The aim is to find the biaxial strain in the (0001) plane that gives TlBiSe2 (R-3m) a density of 8.14 g/cm³, to within 0.01 g/cm³. Runs with PBEsol in CP2K settle the question. Runs are available only at the following settings: -1, 0, +1 and +2 %.

At 0 %, the starting point, the result is 8.07 g/cm³. Going to −1 % is the natural next step, because the value is too low and stretching a crystal usually lowers its density. The run at −1 % gives 8.14 g/cm³. That falls within the tolerance, which completes the search in two runs.